Target: an ionisation energy of 5.25 eV for SiC (zinc blende), within 0.01 eV. The thickness of a hydrogen-capped film with (110) faces is varied. Runs use PBE in CP2K. Runs are available only at 4.6, 6.2, 7.7 and 9.2 Å.

The first run is at 7.7 Å. It gives 5.13 eV. The result is too low. One point does not give a direction. So the next run is at 6.2 Å, giving 5.17 eV.

The value moved the right way, not far enough. Going on to 4.6 Å gives 5.25 eV. This meets the target of 5.25 eV. No further runs.